Among 9 copper-doped crystals, the task is to identify a crystal whose substitution energy equals 0.670 eV within 0.050 eV. Each candidate in turn is calculated with MACE-MPA-0 in MACE. Earlier calculations give the distance to the site's neighbours for each candidate, as shown in the following table.

| candidate | crystal structure | defect | mean distance to neighbours (Å) |
|---|---|---|---|
| HfAl2CdO6 | P-3m1 | Cu-doped, cell of 40 atoms | 2.158 |
| TiNiSi4 | P4/mmm | Cu-doped, cell of 24 atoms | 2.416 |
| MnAlCo2 | Heusler | Cu-doped, cell of 32 atoms | 2.489 |
| SnTe | rock salt | Cu-doped, cell of 32 atoms | 3.111 |
| In2Ag | I4/mcm | Cu-doped, cell of 24 atoms | 2.889 |
| Ge3N4 | P6_3/m | Cu-doped, cell of 42 atoms | 1.923 |
| FeNiB2 | Amm2 | Cu-doped, cell of 24 atoms | 2.185 |
| CoTe2 | Pnnm | Cu-doped, cell of 24 atoms | 2.691 |
| NbCr2 | cubic Laves | Cu-doped, cell of 24 atoms | 2.535 |

Earlier results for copper-doped crystals indicate that a larger distance to the site's neighbours mostly goes together with a lower substitution energy. The choice of candidates was based on this.

As a starting point, Cu-doped TiNiSi4 is calculated, giving a substitution energy of 1.496 eV.

Since the result lies above the target, the next candidate should have a larger distance to the site's neighbours. This is Cu-doped NbCr2, with 2.535 Å, and its calculation gives 0.668 eV.

This crystal therefore meets the target of 0.670 eV, and no further candidates need to be examined.